This search looks for the shear strain between [0001] and [1-100] that gives Hf2Ti3CN4 (R3m) a mean nearest-neighbour distance of 2.1635 Å. The tolerance is 0.0010 Å. Each run uses SevenNet-l3i5 in SevenNet. Only 0, +0.75, +1.5 and +2.25 % can be used. Other settings are not available for runs.

The search starts at 0 %. The result is 2.1840 Å. Run one sat at the edge of the available settings. It came out too high. The remaining candidates all lie on one side. Next is +0.75 %. Its value is 2.1770 Å. A linear estimate from the last two runs points to about +2.20 %. The closest setting that can be used is +2.25 %. The result there is 2.1628 Å. This lies within the tolerance. The search took three runs.